Crystals that contain nitrogen: search by band gap

The goal is to find, among 11 crystals that contain nitrogen, one with a band gap of 2.49 eV ± 0.20 eV. Each candidate is calculated with HSE06 in VASP. Structures come from an earlier relaxation with r2SCAN.

The mean atomic mass is available for each candidate beforehand:

\begin{tabular}{lr}
\hline
candidate & mean atomic mass (u) \\
\hline
Ta2Nb2VN5 (P-6m2) & 66.9 \\
AlB2N3 (Cc) & 15.1 \\
GaIn2As2N (I-4m2) & 77.2 \\
Al2Ga3N5 (I-4m2) & 33.3 \\
Ge3N4 (P6\_3/m) & 39.1 \\
ScGaN2 (C2/m) & 35.7 \\
YSc5N6 (C2/m) & 33.1 \\
ZrHfN2 (P-3m1) & 74.4 \\
AlIn2BN4 (I-4) & 40.4 \\
YInN2 (P3m1) & 57.9 \\
ScAlGaIn3N6 (Cm) & 47.5 \\
\hline
\end{tabular}

Previous results for crystals that contain nitrogen show mean atomic mass and band gap moving in opposite directions in most cases, with a higher mean atomic mass usually paired with a smaller band gap. This guides the selection.

For Ge3N4, the first candidate, the calculated band gap is 3.72 eV.

Since the value is too high, we choose YInN2, whose mean atomic mass is higher at 57.9 u. The result is 2.25 eV.

The last two results, on a straight line, reach the target at a mean atomic mass of about 54.8 u. We take ScAlGaIn3N6 (47.5 u), the nearest remaining, and get 2.08 eV.

This runs against the rule of thumb. The result for ScAlGaIn3N6 lies further from the target, so the mean atomic mass does not tell the whole story. Since the value is too low, we choose AlIn2BN4, whose mean atomic mass is lower at 40.4 u. The result is 2.56 eV.

This crystal meets the target of 2.49 eV within tolerance, so the search stops.